We seek the biaxial strain in the (001) plane at which SiGe (zinc blende) has an in-plane stress of 1.78 GPa, within 0.20 GPa. The answer comes from PBEsol calculations in VASP 6.6.1. The calculations can be done at -1.5, -0.75, +0.75 and +1.5 % only.

First, a run at +0.75 %. It gives 1.11 GPa. The value so far is too low. It is known that more stretching needs more tensile stress. The next run therefore used +1.5 % and gave 2.15 GPa. The search ends without a match. The settings +0.75 % and +1.5 % are neighbours, and the target of 1.78 GPa lies between their results. Neither result is within the tolerance. The closest is +1.5 %, with 2.15 GPa. A straight line between the two results reaches the target at about +1.23 %.